Finding a given volume per atom among crystals of two elements

The volume per atom of 8 crystals of two elements is calculated one by one with PBE-EpsX (VASP) until one reaches 13.3 Å³ within 0.8 Å³. Known mean atomic mass for all candidates:

```json
[
  {"candidate": "PbSe", "structure": "rock salt", "mean atomic mass (u)": 143.09},
  {"candidate": "SrTe", "structure": "CsCl type", "mean atomic mass (u)": 107.61},
  {"candidate": "GaAs", "structure": "zinc blende", "mean atomic mass (u)": 72.32},
  {"candidate": "ZnSe", "structure": "zinc blende", "mean atomic mass (u)": 72.18},
  {"candidate": "GaP", "structure": "zinc blende", "mean atomic mass (u)": 50.35},
  {"candidate": "BN", "structure": "zinc blende", "mean atomic mass (u)": 12.41},
  {"candidate": "BAs", "structure": "zinc blende", "mean atomic mass (u)": 42.87},
  {"candidate": "PbTe", "structure": "rock salt", "mean atomic mass (u)": 167.40}
]
```

The choice of candidates relies on earlier results for crystals of two elements, in which a higher mean atomic mass has mostly come with a larger volume per atom. BN first. Result 5.8 Å³. To bring the result up, GaP is calculated next, with a higher mean atomic mass of 50.35 u. It gives 20.7 Å³. From the last two results, linearly, target at mean atomic mass ≈ 31.51 u. BAs comes closest with 42.87 u and gives 13.8 Å³. This crystal fits. No further candidates checked.